To find the thickness of a film with (010) faces at which SiO2 (Pna2_1) has an electron affinity of 4.29 eV (within 0.01 eV), I ran a series of PBE calculations in the unnamed plane-wave code. Calculations can only be run at the following settings: 7.1, 10.7, 14.2 and 17.8 Å.

At 10.7 Å, the calculation gives 4.34 eV. That is too high, and a single run does not show which way to go, so the next run was at 14.2 Å. It gave 4.29 eV. This meets the target within the tolerance. The search is complete after two runs.